revPBE calculations in GPAW, done one candidate at a time, are used to find which of 12 crystals that contain germanium has a minimum direct gap within 0.09 eV of 0.37 eV. The atomic positions and cell shapes had already been relaxed with PBE, not with the method used for these calculations.

The following table lists the candidates together with their known mean atomic mass.

| candidate | mean atomic mass (u) |
|---|---|
| MgZnGe2O6 (Pmc2_1) | 33.09 |
| GeO2 (Pbcn) | 34.88 |
| Ge3N4 (P6_3/m) | 39.13 |
| HfGeO4 (P-4m2) | 52.52 |
| Ti2Pt2SiGe (P-4m2) | 97.77 |
| SiGeO4 (P2_1/c) | 27.45 |
| ZnGeO2 (Cmc2_1) | 42.50 |
| Ge2Bi2Te5 (Cm) | 133.47 |
| TiGeO4 (F-43m) | 30.75 |
| Cd2GeSnO6 (R3) | 51.22 |
| Ge2N2O (Cmc2_1) | 37.85 |
| ZrGeO4 (Cmmm) | 37.98 |

Among crystals that contain germanium, a higher mean atomic mass has mostly gone with a smaller minimum direct gap in earlier results. This guides which candidate to try next.

1. The first candidate is GeO2, and its minimum direct gap comes out as 1.54 eV.
2. The result is too high. Going to a higher mean atomic mass leads us to HfGeO4 (mean atomic mass 52.52 u), with a result of 1.04 eV.
3. This is too high, so we move to a crystal with a higher mean atomic mass: Ti2Pt2SiGe, with 97.77 u. It gives 0.87 eV.
4. The value is too high. Ge2Bi2Te5, whose mean atomic mass is higher at 133.47 u, comes next and gives 0.37 eV.

This crystal therefore meets the target of 0.37 eV, and the search is complete.